## Matching a target band gap within a set of crystals that contain silicon

Here the search is over 11 crystals that contain silicon for a band gap of 1.2 eV, allowing 0.2 eV. The calculations are done one at a time with HSE06 in Quantum ESPRESSO. For the structures themselves, a relaxation with r2SCAN was done first, and these calculations start from it.

As a guide, the mean atomic mass of all candidates is listed here.

| candidate | structure | mean atomic mass (u) |
|---|---|---|
| TiSi3C4 | P3m1 | 23 |
| ZrSi3C4 | Amm2 | 28 |
| La3SiI5 | P-1 | 120 |
| Hf3Si3N8 | R3 | 52 |
| SiO2 | P4_2/mnm | 20 |
| WSi2 | P6_222 | 80 |
| CrSi2 | P6_222 | 36 |
| Mg2TiSiO6 | R3 | 22 |
| Y2Si2O7 | C2/m | 31 |
| LaYSi2O7 | C2 | 36 |
| CaSiP2 | I-42d | 33 |

To choose the next candidate, it helps that for crystals that contain silicon a higher mean atomic mass has mostly gone with a smaller band gap in earlier results.

1. For the first calculation I took WSi2. The result is 0.4 eV.
2. Too low, so the next choice is CrSi2, whose mean atomic mass is lower at 36 u. The result is 1.2 eV.

So this is the one, and the search ends after two runs.